At which biaxial strain in the (0001) plane does the mean nearest-neighbour distance of WSiC2 (P3m1) reach 1.946 Å, within 0.001 Å? This is answered with PBE calculations in CP2K. The available settings are limited to 0, +0.75, +1.5 and +2.25 %.

The first run, at +2.25 %, gives 1.959 Å.

The last result was too high. Given that stretching a crystal usually moves its atoms apart, +0.75 % is chosen next. It yields 1.945 Å. This meets the target of 1.946 Å within tolerance, so no further runs are needed.